Using G0W0@PBE in VASP 6.6.1, we calculate the band gap of 13 crystals that contain gallium one by one until a value of 1.460 eV, within 0.050 eV, is found. The atomic positions and cell shapes had already been relaxed with PBEsol before the present calculations. As a guide, the following table lists the known mean atomic mass of each candidate.

```
candidate	mean atomic mass (u)
GaInS3 (R3c)	56
GaInAsP (Pmn2_1)	73
Li3GaPbTe4 (P-43m)	90
GaAlP2 (Pmc2_1)	40
GaInN2 (Cm)	53
YAlGaN3 (Cm)	38
Al3GaSb4 (P-43m)	80
Ga3Sb2P (Imm2)	81
ScGa2InN4 (P3m1)	44
Li2AlGaC2 (P-4m2)	22
AlGaIn2S6 (R3)	52
Ga4SbAs2P (P-42m)	73
Ga3InN4 (P-4m2)	48
```

We know from earlier results that, within crystals that contain gallium, a higher mean atomic mass usually comes with a smaller band gap, and we let this guide the choice.

Starting with GaInAsP, we obtain a band gap of 0.851 eV.

Since the value is too low, we choose GaInS3, which has a lower mean atomic mass of 56 u. The calculation yields 1.063 eV.

Drawing a straight line through the last two results, we expect the target near a mean atomic mass of 24 u. The closest remaining candidate is Li2AlGaC2 (22 u), which yields 1.439 eV.

This value lies within the tolerance of the target, so this crystal is the one we were looking for.